**Selecting one of the crystals that contain magnesium by its effective electron mass**

Out of 11 crystals that contain magnesium, I want one whose effective electron mass comes to 0.10 mₑ within 0.01 mₑ. The calculations use PBE+D3(BJ) in SIESTA, and I do them for one candidate at a time.

I collected the minimum direct gap of the candidates from earlier calculations in the following table.

```json
[
  {"candidate": "Mg3HgO4", "structure": "Cmmm", "minimum direct gap (eV)": 1.2},
  {"candidate": "MgZn3Te2S2", "structure": "P3m1", "minimum direct gap (eV)": 0.6},
  {"candidate": "CaMg2Bi2", "structure": "P-3m1", "minimum direct gap (eV)": 0.6},
  {"candidate": "Mg2SnH2O5", "structure": "Imm2", "minimum direct gap (eV)": 2.2},
  {"candidate": "MgZn2CdTe4", "structure": "Cm", "minimum direct gap (eV)": 1.4},
  {"candidate": "MgZn3O4", "structure": "Amm2", "minimum direct gap (eV)": 1.5},
  {"candidate": "La4MgHgSe8", "structure": "I-4", "minimum direct gap (eV)": 0.8},
  {"candidate": "MgZnO2", "structure": "P4/mmm", "minimum direct gap (eV)": 2.8},
  {"candidate": "MgSe", "structure": "wurtzite", "minimum direct gap (eV)": 2.7},
  {"candidate": "MgZnO2", "structure": "P-4m2", "minimum direct gap (eV)": 2.0},
  {"candidate": "K2Mg2BiSb", "structure": "P4mm", "minimum direct gap (eV)": 1.0}
]
```

Earlier results for crystals that contain magnesium show that those with a larger minimum direct gap mostly have a larger effective electron mass. I used this to guide the choice.

The first candidate is CaMg2Bi2, with an effective electron mass of 0.05 mₑ. The value lies below the target, which points to a larger minimum direct gap. The next candidate is K2Mg2BiSb, with 1.0 eV, and it yields 0.10 mₑ. This is the crystal I was looking for, so the search ends here.